Ionisation energy across films that contain selenium: a targeted search

This experiment searches 11 films that contain selenium for an ionisation energy of 4.90 eV, with a tolerance of 0.06 eV. The ionisation energy of each candidate is obtained separately with PBEsol in Quantum ESPRESSO. The candidates and their band gap, as obtained in earlier calculations, are set out below.

```json
[
  {"candidate": "MgZnSe2(11-20)", "crystal structure": "R3m", "film": "8.2 Å", "band gap (eV)": 2.26},
  {"candidate": "Cd2HgSeS2(11-20)", "crystal structure": "P3m1", "film": "8.4 Å", "band gap (eV)": 1.17},
  {"candidate": "Zn3BeSeS3(11-20)", "crystal structure": "R3m", "film": "7.5 Å", "band gap (eV)": 2.61},
  {"candidate": "Ge4SnTe4Se(11-20)", "crystal structure": "R3m", "film": "4.2 Å", "band gap (eV)": 0.53},
  {"candidate": "Pb5SeS4(11-20)", "crystal structure": "R-3m", "film": "4.2 Å", "band gap (eV)": 1.70},
  {"candidate": "LiAsSe2(110)", "crystal structure": "C2/m", "film": "10.8 Å", "band gap (eV)": 0.49},
  {"candidate": "ZnCdSeS(11-20)", "crystal structure": "R3m", "film": "6.1 Å", "band gap (eV)": 1.81},
  {"candidate": "Pb5TeSe4(11-20)", "crystal structure": "R-3m", "film": "8.7 Å", "band gap (eV)": 0.94},
  {"candidate": "Cd5Te2SeS2(11-20)", "crystal structure": "R3m", "film": "4.3 Å", "band gap (eV)": 1.97},
  {"candidate": "Ge5Te2Se2S(010)", "crystal structure": "Cm", "film": "4.0 Å", "band gap (eV)": 0.88},
  {"candidate": "SnPb2Te2Se(11-20)", "crystal structure": "P-3m1", "film": "4.4 Å", "band gap (eV)": 0.99}
]
```

Within films that contain selenium, the band gap and the ionisation energy have so far tended to rise together, those with a larger band gap mostly having a higher ionisation energy. This informs the selection.

1. ZnCdSeS(11-20) is calculated first, giving an ionisation energy of 5.78 eV.
2. Since the value lies above the target, Ge5Te2Se2S(010) is chosen for its smaller band gap of 0.88 eV. Its result is 4.92 eV.

This crystal meets the target of 4.90 eV, which concludes the search after two runs.